Target mean nearest-neighbour distance in crystals that contain tungsten: a candidate search

The question is which of 12 crystals that contain tungsten has a mean nearest-neighbour distance of 2.88 Å, within 0.02 Å. The mean nearest-neighbour distance is calculated for one candidate at a time with PET-OMAD-S in UPET.

The following table lists the mean atomic mass of the candidates, which is known beforehand.

| candidate | structure | mean atomic mass (u) |
|---|---|---|
| Hf3W4Si5 | Cm | 117.6 |
| Y2WO6 | Ccce | 50.8 |
| W2MoSn6 | C222 | 130.7 |
| TaNbWMoAs8 | Cm | 96.1 |
| W2SiC | P4/mmm | 101.9 |
| TaNb2Al2W3 | C2 | 121.5 |
| W4N3 | I4/mmm | 111.1 |
| ZrTa4WC6 | P3m1 | 89.2 |
| TaWMo3 | Cm | 130.5 |
| Nb2W2Mo | C2/m | 129.9 |
| WGeSn | C2/m | 125.1 |
| TiW7 | Pm-3 | 166.8 |

For crystals that contain tungsten, earlier results show that a higher mean atomic mass mostly goes with a larger mean nearest-neighbour distance. This was used to guide the choice. For Nb2W2Mo, taken as the first candidate, 2.72 Å is obtained. As the result is below the target, W2MoSn6 was chosen next for its higher mean atomic mass (130.7 u). This gives 2.88 Å. This is therefore the crystal that was being looked for, with the target of 2.88 Å met within tolerance.